Our task is to find, among 9 single layers that contain iodine, a crystal whose electron affinity is 3.893 eV, within 0.080 eV. Each candidate is calculated in turn with HSE06@PBE, using GPAW 26.7.0. We did not relax the structures with the same method: that step had already been done with r2SCAN+D3(BJ). Earlier calculations have already provided the band gap for all candidates. They are collected in the following table.

| candidate | band gap (eV) |
|---|---|
| Cd2I3Cl | 3.13 |
| Mg3ICl5 | 6.15 |
| CdI2 | 3.33 |
| BiSbI6 | 2.95 |
| ZnI2 | 3.80 |
| LaIO | 5.38 |
| HgI2 | 2.86 |
| MgZnI4 | 2.97 |
| MgI2 | 4.61 |

We let earlier results for single layers that contain iodine guide the choice. In those, a larger band gap mostly came with a smaller electron affinity. First we calculate LaIO and find 1.815 eV. The result is below the target. We therefore try BiSbI6, with a smaller band gap of 2.95 eV, and obtain 3.685 eV. We fall short of the target, so the next candidate is HgI2, with a smaller band gap of 2.86 eV. Its result is 3.886 eV. The search is finished, since this crystal comes close enough to 3.893 eV. It took three runs.